# Finding the shear strain between [100] and [001] that gives Al2GaAs2P (Imm2) a chosen band gap

For Al2GaAs2P (Imm2), I searched for the shear strain between [100] and [001] that gives a band gap of 1.288 eV within 0.020 eV, using calculations with PBEsol in Quantum ESPRESSO 7.5. Runs were possible only at 0, +2.25, +4.5 and +6.75 %, so I had to choose from these values.

I started at 0 % and got 1.333 eV.

Since I had started at one end of the range and the result was too high, I could only move in one direction. I chose +4.5 % next, and it gave 1.095 eV.

Because the target fell between the values at 0 % and +4.5 %, I picked +2.25 % as a point in between, which gave 1.241 eV.

I found no setting that works. The neighbouring settings 0 % and +2.25 % give results on either side of 1.288 eV, yet both are outside the tolerance. Of the two, 0 % comes closest with 1.333 eV, and a linear estimate puts the target at about +1.1 %.